Among 12 point defects in crystals that contain tellurium, a crystal is sought whose defect formation energy equals 1.1 eV, within 0.1 eV. Each candidate is calculated in turn with PET-OMat-S+D3(BJ) in UPET. Earlier calculations give the maximum shift of a host atom of each candidate, as listed below.

| candidate | crystal structure | defect | max. shift of a host atom (Å) |
|---|---|---|---|
| Bi3SbTe6 | – | Te vacancy (site 3 of 6), sheet, cell of 19 atoms | 0.52 |
| Bi2SbTe3 | P3m1 | Te-on-Sb antisite (3-fold site), cell of 36 atoms | 0.13 |
| Bi2Sb4Te7Se2 | Cm | Te vacancy (site 2 of 7), cell of 29 atoms | 0.40 |
| Bi2Sb2Te5Se | R3m | Se-on-Bi antisite (site 2 of 2), cell of 30 atoms | 0.28 |
| W4TeSe7 | P3m1 | Te-on-W antisite (site 3 of 4), cell of 36 atoms | 0.52 |
| BiSbTe2Se | R3m | Se vacancy (6-fold site), cell of 29 atoms | 0.22 |
| NaSbTe2 | R-3m | Te vacancy, cell of 27 atoms | 0.43 |
| Bi2Te3 | R-3m | Te vacancy (6-fold site), −2.25% biaxial strain in the (0001) plane, cell of 34 atoms | 0.18 |
| Cd2TeSe | P3m1 | Cd-on-Te antisite, +1.5% biaxial strain in the (0001) plane, cell of 36 atoms | 0.13 |
| InTe | P6_3/mmc | Te vacancy, cell of 31 atoms | 0.39 |
| WMoTe2S2 | Pmn2_1 | Te-on-W antisite, cell of 24 atoms | 0.59 |
| Ga2TeSe | P3m1 | Cu interstitial, cell of 49 atoms | 0.09 |

Guided by earlier results for point defects in crystals that contain tellurium, in which a larger maximum shift of a host atom mostly came with a higher defect formation energy, the search picks its candidates accordingly.

Calculation begins with the Se-on-Bi antisite in Bi2Sb2Te5Se, which gives 1.3 eV.

A smaller maximum shift of a host atom is needed after this high result, and the Se vacancy in BiSbTe2Se, at 0.22 Å, is calculated next, giving 2.2 eV.

Contrary to the rule of thumb, the Se vacancy in BiSbTe2Se gives a value further from the target, which shows that the maximum shift of a host atom is not the only factor. Further candidates are calculated. Because the last result is too high, the Cu interstitial in Ga2TeSe is chosen next for its smaller maximum shift of a host atom, 0.09 Å. It yields 1.1 eV.

With this value inside the tolerance, the search is complete after three runs.